For Lu3Ga5Ni (P-62m), we seek the strain along [0001] under uniaxial stress giving a uniaxial stress of 0.6 GPa, with a tolerance of 0.1 GPa, from MACE-MPA-0 calculations carried out in MACE. Calculations are available only at -1, -0.5, +0.5 and +1 %.

A first run at -1 % returns -1.1 GPa. The value so far is too low. Since more stretching needs more tensile stress, the next run used -0.5 %, which gave -0.6 GPa. The linear estimate from the last two runs places the target near +0.70 %. We run at +0.5 %, the closest available setting, and obtain 0.6 GPa. The target of 0.6 GPa is thus met within the tolerance, and the search stops here.